The aim is to find the strain along [010] under uniaxial stress at which Ta2O5 (Pmm2) has a band gap of 2.04 eV, within 0.01 eV. Method: PBEsol in VASP. Runs are possible only at the following settings: -1.5, 0, +1.5 and +3 %.

First run: +1.5 %, result 1.92 eV. That is too low, and one run does not show which way to go. A second run at +3 % gives 1.88 eV. That step made things worse. At 0 %, on the opposite side, the result is 1.98 eV. A linear estimate from the last two runs puts the target near -1.8 %. The closest setting, -1.5 %, gives 2.04 eV. The result lies within the tolerance, so no further run is needed.